### What biaxial strain in the (0001) plane gives NbN (WC type) the volume per atom we want?

The aim is to find the biaxial strain in the (0001) plane that gives NbN (WC type) a volume per atom of 11.2 Å³, within 0.1 Å³. This is worked out with a series of calculations using PBEsol in VASP. The choice is limited to the settings that can actually be calculated, namely -1.5, 0, +1.5 and +3 %.

A first calculation at 0 % yields 10.6 Å³. The value so far is too low. Since stretching a crystal usually gives it more volume, the next setting to try is +1.5 %, which gives 10.9 Å³. Drawing a straight line through the last two results puts the target near +3.0 %. We take +3 %, the closest setting on offer, and get 11.2 Å³. This is close enough to the target of 11.2 Å³, and the search stops.